Which of 12 crystals of space group I-4 has a band gap of 0.34 eV, within 0.07 eV? We calculated the band gap with WC in SIESTA 5.4.2, one candidate at a time. Structural relaxation had been carried out beforehand using r2SCAN.

The known values of the mean atomic mass for the candidates are given in the following table.

| candidate | mean atomic mass (u) |
|---|---|
| CuAg2AsS4 | 60 |
| AlIn2AsN4 | 48 |
| Ga2HgSe4 | 94 |
| AlGaIn2N4 | 48 |
| ZnCu2GeSe4 | 73 |
| ZnCu2GeTe4 | 97 |
| GaIn4As5 | 90 |
| CuAgHgPbS4 | 88 |
| MgZnSn2As4 | 78 |
| ScAlIn2N4 | 45 |
| AlAsO4 | 28 |
| HfCuAgHgS4 | 85 |

For crystals of space group I-4, earlier results indicate that the band gap is mostly smaller where the mean atomic mass is higher. The search made use of this relation.

1. For MgZnSn2As4, the first candidate, the calculation yields 0.16 eV.
2. With the value below the target, the search moved to ZnCu2GeSe4, a crystal with a lower mean atomic mass (73 u), which gives 0.00 eV.
3. The value for ZnCu2GeSe4 departs further from the target, against the expected trend, so the mean atomic mass evidently does not determine the outcome alone. Since the result is too low, CuAg2AsS4, whose mean atomic mass is lower at 60 u, was calculated next, giving 0.34 eV.

As this value matches the target within the tolerance, the search ends with this crystal, after three runs in total.